Using LDA in GPAW 26.7.0, we calculate the Fermi velocity of 13 crystals of space group R3m one at a time until one comes to 3.56 ×10⁵ m/s, within 0.20 ×10⁵ m/s. Before these calculations, the structures were relaxed with a different method, PBEsol.

The table below lists the known mean atomic mass of each candidate.

| candidate | mean atomic mass (u) |
|---|---|
| KTiPI | 61.21 |
| KMnSe2 | 62.99 |
| KTiPCl | 38.35 |
| KTiPBr | 49.46 |
| NiAgPCl | 58.25 |
| NiAgSbCl | 80.94 |
| VAgS2 | 55.73 |
| InAgTeS | 95.59 |
| SiSn2Pb | 118.18 |
| NaVS2 | 34.51 |
| TiCrCN | 31.47 |
| HgPbTeSe | 153.59 |
| NbWC | 96.25 |

Within crystals of space group R3m, earlier results show the mean atomic masses and Fermi velocities mostly rising together, with a higher mean atomic mass usually meaning a higher Fermi velocity. This is what guides our choice.

For the first candidate, NaVS2, the calculation gives 0.93 ×10⁵ m/s.

Too low, so we move to a higher mean atomic mass and try NiAgSbCl (80.94 u). Its result is 3.42 ×10⁵ m/s.

So this is the crystal in question, and no further candidates need to be checked.